We want the share of Te replaced by Se that brings the formation energy of CaY2Te4 (P2/m) to -1.58 eV/atom. A deviation of up to 0.02 eV/atom is accepted. The runs use PBEsol, in VASP. Bear in mind that the runs are limited to 0, 25, 50, 75 and 100 %.

The first run is at 50 %. It gives -1.69 eV/atom.
The value is below the target. To find out which way to move, we add a run at 25 %. This gives -1.58 eV/atom.
That is close enough to -1.58 eV/atom. The search stops after two runs.